## Search over biaxial strain in the (001) plane for a target band gap of ZnCd2Te2S (Imm2)

For ZnCd2Te2S (Imm2), the question is which biaxial strain in the (001) plane gives a band gap of 1.396 eV within 0.010 eV. Each run is a GLLB-SC calculation in GPAW 26.7.0. The geometries were relaxed with LDA prior to these calculations. The answer is limited to the computed settings, which are -2, -1, 0, +1 and +2 %.

A first calculation at 0 % yields 1.502 eV.

Above target, direction unknown: a run at -1 % gives 1.450 eV.

A linear estimate through the last two points gives about -2.0 %, so the next run is at -2 %. It yields 1.393 eV.

The result meets the target of 1.396 eV within the tolerance. The search is complete.